The question here is which of 8 crystals of space group Pm has a maximum atomic spin moment of 1.284 μB, within 0.090 μB. I calculated the maximum atomic spin moment for one candidate at a time with PBEsol in SIESTA 5.4.2.

For each candidate, the volume per atom was already available from earlier calculations. These values are as follows.

| candidate | volume per atom (Å³) |
|---|---|
| V2NiPt3Si2 | 13.664 |
| FeCo2Pd5 | 13.329 |
| HfTi2VO8 | 16.414 |
| V3In3As8 | 23.885 |
| Co2Pd5Pt | 13.736 |
| MnCo2Pd5 | 13.545 |
| VNi2PtSi4 | 13.649 |
| CoNi3Ag2Sn2 | 14.311 |

In earlier results for crystals of space group Pm, those with a larger volume per atom mostly had a smaller maximum atomic spin moment. I relied on this when choosing the next candidate. I began with HfTi2VO8, which gave 0.847 μB. As the result was below the target, the next candidate needed a smaller volume per atom. CoNi3Ag2Sn2, with 14.311 Å³, gave 1.271 μB. Its value matches the target of 1.284 μB within the tolerance, so this is the crystal I was looking for.